## Tuning the mean nearest-neighbour distance of NiPtSi2 (Pm) through the biaxial strain in the (001) plane

To find the biaxial strain in the (001) plane at which NiPtSi2 (Pm) attains a mean nearest-neighbour distance of 2.3350 Å, within 0.0004 Å, we performed a series of r2SCAN calculations with VASP. Since runs are possible only at -1.6, -0.8, 0, +0.8 and +1.6 %, the answer is restricted to these values.

Starting at +0.8 %, we obtain 2.3330 Å. It is known that stretching a crystal usually moves its atoms apart. As the current result was too low, this pointed to +1.6 % as the next setting, and the run there gave 2.3350 Å. The result is thus within the tolerance, and the search concluded after two runs in total.